The aim is to find the biaxial strain in the (10-10) plane at which the band gap of ZnS (P6_3mc) reaches 2.62 eV, to within 0.01 eV. This is determined from calculations with rSCAN in GPAW. Structural relaxation was carried out separately, with PBEsol, before these values were calculated. Runs can be carried out at -0.8, 0, +0.8 and +1.6 %, and nowhere in between.

Starting at -0.8 %, the result is 2.85 eV. With the first result too high at an end of the range, only one side of the settings was left to try. Setting +0.8 % came next and yielded 2.72 eV. On a linear estimate from the two latest runs, the target lies near +2.03 %. The nearest setting is +1.6 %, giving 2.62 eV. This meets the target within the tolerance, so the search is complete after three runs.